The question addressed here is which pressure brings the mean nearest-neighbour distance of BaO (NiAs type) to 2.5989 Å, to within 0.0060 Å, and it is answered by a series of LDA calculations with SIESTA. The setup permits computations at 0, 4, 8, 12 and 16 GPa, and no further settings are included in the series.

At 0 GPa, the starting point of the search, the result is 2.6932 Å. As the current result is too high and pressure usually brings the atoms closer together, the search continues on the side this indicates, with 4 GPa. That run gives 2.6557 Å. Since the previous step was in the right direction but too short, we proceed to 8 GPa, where the result is 2.6241 Å. Drawing a straight line through the two most recent results, we estimate that the target is reached near 11.2 GPa. We therefore run at 12 GPa, the closest available setting, and obtain 2.5974 Å. The run at 12 GPa gives 2.5974 Å, which is within the tolerance, so the search is complete after four runs.